This report covers a search for the share of Sn replaced by Zr that gives Sn3PbO8 (Cmmm) a formation energy of -2.3920 eV/atom within 0.0600 eV/atom, based on PBEsol calculations in GPAW. Only 0, 33.3, 66.7 and 100 % are available as settings for the runs.

The first run, at 33.3 %, gives -1.9570 eV/atom. Above target. A run at 0 % is added to determine the direction and returns -1.5443 eV/atom. A straight line through the last two runs reaches the target at about 68 %. The nearest available setting, 66.7 %, gives -2.3690 eV/atom. This is within tolerance of the target, and the search ends.